The in-plane stress of LaCuO2 (R-3m) should come to -1.16 GPa, within 0.30 GPa. Calculations in SIESTA with PBE show at which biaxial strain in the (0001) plane this happens. Runs are possible only at -1.5, -0.75, +0.75 and +1.5 %.

The first run, at +1.5 %, gives 2.39 GPa. Because more stretching needs more tensile stress, a value that is too high calls for a step toward -0.75 %. That run yields -1.32 GPa. The value falls within the tolerance. No further run is needed.